## Locating the thickness of a film with (100) faces at which Te8Se (C2) reached the desired electron affinity

In this section, the thickness of a film with (100) faces was sought at which the electron affinity of Te8Se (C2) reached 3.99 eV to within 0.01 eV. The runs were made with PBEsol in VASP 6.6.1. Only the settings 3.7, 7.4, 11.1 and 14.8 Å were open to calculation.

A first run was made at 7.4 Å. It gave 4.09 eV.

As the result lay above the target and the direction was not yet known, a second run was made at 3.7 Å. This gave 3.99 eV.

This result met the target of 3.99 eV within the tolerance, which ended the search after two runs.